Setting the biaxial strain in the (001) plane for a target density in Sc3InN4 (Cmmm)

At which biaxial strain in the (001) plane does the density of Sc3InN4 (Cmmm) reach 5.606 g/cm³, to within 0.020 g/cm³? Calculations with PBEsol in the unnamed plane-wave code answer the question. The available runs cover -2.4, -1.2, 0, +1.2 and +2.4 % and nothing in between.

Starting from 0 %, the calculation gives 5.515 g/cm³. The value so far is too low. Since stretching a crystal usually lowers its density, the next setting to try is -2.4 %, which gives 5.715 g/cm³. Treating the change between the last two runs as linear, we expect the target near -1.1 %. The run at -1.2 %, the nearest available, gives 5.615 g/cm³. This lies close enough to the target to end the search.

The table below lists every run described above, in the order in which it was made.

| strain (%) | density (g/cm³) |
|---|---|
| 0 | 5.515 |
| -2.4 | 5.715 |
| -1.2 | 5.615 |